At which biaxial strain in the (001) plane does the mean nearest-neighbour distance of SrF2 (fluorite) reach 2.443 Å, within 0.001 Å? We answer this with LDA calculations in SIESTA. Keep in mind that runs are possible only at -2.4, -1.6, -0.8 and 0 %.

The first run, at 0 %, gives 2.462 Å.

At this point the value is too high. Recall that stretching a crystal usually moves its atoms apart. Following this, we move to -1.6 %, which gives 2.447 Å.

From the last two runs, a straight line suggests -2.03 %. We take the nearest available setting, -2.4 %, and obtain 2.441 Å.

The settings -2.4 % and -1.6 % are neighbours, and 2.443 Å lies between their results. Since neither is close enough, we report -2.4 % as the nearest, with 2.441 Å. A straight line between the two results would give 2.443 Å at about -2.13 %.